In this example we wanted to know at which biaxial strain in the (001) plane the density of AlHO2 (Pmn2_1) reached 3.47 g/cm³, within 0.02 g/cm³. We answered this with PBE calculations in CP2K. We restricted ourselves to -1.5, 0, +1.5 and +3 %, because no calculations could be carried out at any other setting.

The first run, at 0 %, gave 3.44 g/cm³.

We were too low at this stage. Since stretching a crystal usually lowers its density, we moved to -1.5 %, on the side that should correct this. That run gave 3.52 g/cm³. The search ended without a setting that worked. The target of 3.47 g/cm³ lay between the results for -1.5 % and 0 %, which were neighbours among the available settings, but neither result was within the tolerance. The closer one was 0 %, with 3.44 g/cm³. A straight line between the two results reached the target at about -0.6 %.